Searching crystals that contain nitrogen for a wanted effective hole mass

Among 13 crystals that contain nitrogen, we look for one whose effective hole mass comes to 0.98 mₑ, with a tolerance of 0.06 mₑ. We compute the effective hole mass candidate by candidate, using r2SCAN+rVV10 in the unnamed code.

Each candidate's minimum direct gap is known from earlier calculations. The values are as follows.

```
candidate          minimum direct gap (eV)
Sr2SiN2Cl2 (C2/m)                      3.6
Sc4GaN5 (Immm)                         1.2
HfCdN2 (P3m1)                          1.5
MgZnSi2N4 (Pc)                         4.6
Al6AsN5 (R32)                          1.1
AlBN2 (Pmm2)                           3.3
AlB2N3 (Fmm2)                          4.2
Ga2BrN (P-6m2)                         0.9
Sc6BN7 (C2/m)                          1.1
B6AsN5 (R32)                           2.1
ScB2N3 (Fmm2)                          2.6
Sc4BN5 (C2/m)                          1.3
Sc4GaN5 (C2/m)                         1.6
```

For crystals that contain nitrogen, earlier results link a larger minimum direct gap to a larger effective hole mass in most cases, and this guides the choice. For the first candidate, HfCdN2, we obtain 0.39 mₑ. The value falls short of the target. We therefore try AlBN2, which has a larger minimum direct gap of 3.3 eV, and obtain 1.77 mₑ. Drawing a straight line through the last two points, we find the target at a minimum direct gap of roughly 2.3 eV. We choose B6AsN5, whose minimum direct gap of 2.1 eV lies closest, and obtain 0.45 mₑ. A straight line through the last two results places the target at a minimum direct gap of about 2.6 eV. Of the remaining candidates, ScB2N3 comes closest (2.6 eV), and it gives 1.15 mₑ. For the target of 0.98 mₑ, the rule and the results so far narrow the minimum direct gap to the range between 2.1 eV and 2.6 eV. None of the remaining candidates lies in that range, so the search finds no crystal. ScB2N3's value of 1.15 mₑ is the closest I obtain.